The target is an effective hole mass of 0.426 mₑ for MgZnSeS (P3m1), with a tolerance of 0.005 mₑ. The setting varied is biaxial strain in the (0001) plane, and each point is calculated with PBE in GPAW. The accessible settings are limited to -1.5, 0, +1.5 and +3 %.

Starting from +1.5 % gives 0.520 mₑ. The result is above the target. A run at 0 % shows which way to move, giving 0.526 mₑ.

That step moved away from the target. On the other side, +3 % gives 0.423 mₑ. That matches the target of 0.426 mₑ within the tolerance, and the search stops here.